Among 11 yttrium-doped crystals, I searched for one with a change in volume per atom of 5.8 %, within 0.2 %. The calculations used r2SCAN in the unnamed plane-wave code, one candidate per run.

The distance to the site's neighbours of every candidate is already known from earlier calculations. I have listed them below.

```
candidate  crystal structure                     defect  mean distance to neighbours (Å)
ScAlIn2O6                 R3  Y-doped, cell of 40 atoms                             2.22
BaCaW2O8                 I-4  Y-doped, cell of 48 atoms                             2.43
CuScO2              P6_3/mmc  Y-doped, cell of 32 atoms                             2.23
MgVO2                   C2/m  Y-doped, cell of 32 atoms                             2.26
ThSi                    Pnma  Y-doped, cell of 32 atoms                             3.08
WO3                   P4/nmm  Y-doped, cell of 32 atoms                             2.16
ScTaO4                  P2/c  Y-doped, cell of 24 atoms                             2.24
ThSiO4              I4_1/amd  Y-doped, cell of 48 atoms                             2.39
Zr3HfO8                I-42m  Y-doped, cell of 48 atoms                             2.25
SrHfP2                  R-3m  Y-doped, cell of 28 atoms                             2.90
CaRuO3                P6_322  Y-doped, cell of 30 atoms                             2.29
```

Earlier results for yttrium-doped crystals show that those with a larger distance to the site's neighbours mostly have a smaller change in volume per atom. I used that to choose among the candidates.

I started with Y-doped ScAlIn2O6, which gives 3.8 %.

That is too low. So the next candidate has a smaller distance to the site's neighbours: Y-doped WO3, at 2.16 Å. It gives 5.9 %.

This is the one. The search among the crystals stops here.